Which pressure gives SrTi2SnO6 (P4/mmm) a lattice parameter c of 7.7940 Å, to within 0.0050 Å? PBEsol runs in GPAW 26.7.0 settle this. Only the settings 0, 2, 4 and 8 GPa are available for runs.

The first run, at 0 GPa, gives 7.8081 Å. So far the value is too high, and pressure usually shortens the lattice parameters. Hence the next run uses 4 GPa. Result: 7.7558 Å. By a straight line through the last two points, the target lies at about 1.1 GPa. 2 GPa is nearest and gives 7.7814 Å. Result: no setting qualifies. The neighbours 0 GPa and 2 GPa bracket 7.7940 Å without reaching the tolerance. 2 GPa is nearer, with 7.7814 Å. On a straight line between them, 7.7940 Å is reached at about 1.1 GPa.